At which biaxial strain in the (10-10) plane does the volume per atom of AlB2 (P6/mmm) equal 8.81 Å³, within 0.02 Å³? Calculations with PET-OMAD-S in UPET settle it. The search is limited to 0, +0.75, +1.5 and +2.25 %. Runs cannot be made at any other setting.

The opening run uses +1.5 %. It yields 8.69 Å³. The value so far is too low. It is known that stretching a crystal usually gives it more volume. The next setting is therefore +2.25 %. It gives 8.82 Å³. The target is met. The search ends here, after two runs. By interpolation, the setting for exactly 8.81 Å³ is about +2.192 %.